The question is at which pressure the minimum optical phonon frequency of NiPt (P4/mmm) reaches 204.04 cm⁻¹, within 1.00 cm⁻¹. Calculations with PBEsol in VASP answer it. The permitted settings are 0, 4, 8 and 16 GPa. Runs at other settings are not possible.

At 0 GPa the result is 193.50 cm⁻¹. The first setting tried was the outermost one available. The value it produced was too low. Only one direction is left open. The next run uses 4 GPa and returns 200.54 cm⁻¹. The trend is right but incomplete. The run at 8 GPa, further along, gives 207.18 cm⁻¹. No available setting meets the target of 204.04 cm⁻¹. The two neighbouring settings 4 GPa and 8 GPa bracket it. Both results fall outside the tolerance. The nearest is 8 GPa, which gives 207.18 cm⁻¹. Linear interpolation puts the target near 6.1 GPa.